Share of S replaced by Se needed for a chosen mean nearest-neighbour distance in SnS2 (I-42d)

The question is which share of S replaced by Se gives SnS2 (I-42d) a mean nearest-neighbour distance of 2.515 Å, within 0.007 Å. It was answered by calculations with PET-MAD-S 1.6 in UPET. Calculations are available only at the following settings: 0, 25, 62.5, 87.5 and 100 %.

The search begins at 0 %, which gives 2.409 Å. The first run sat at one end of the available settings and its value came out too low. That leaves only the settings on one side, so the next run uses 62.5 %, which gives 2.469 Å. The change went the right way but too little. Pushing on to 87.5 % gives 2.514 Å. This is within the tolerance of the target, so the search stops here after three runs.